The aim is to find the share of Sr replaced by Ca at which the Debye temperature of SrTe (rock salt) comes to 233.49 K, within 2.00 K. Calculations with PET-OMAD-S in UPET 0.3.1 are used for this. Runs can be carried out at the following settings only: 0, 25, 50, 75 and 100 %.

The initial run at 25 % gives a value of 213.43 K.

The result falls short of the target. To find which way to go, a further run is made at 50 %, which gives 226.66 K.

Going further in the same direction, to 75 %, gives 233.46 K.

This is within the tolerance, and the search ends here.

A summary of the runs, in the sequence in which they were made, is given below.

```
share replaced (%)  elastic Debye temperature (K)
25                                         213.43
50                                         226.66
75                                         233.46
```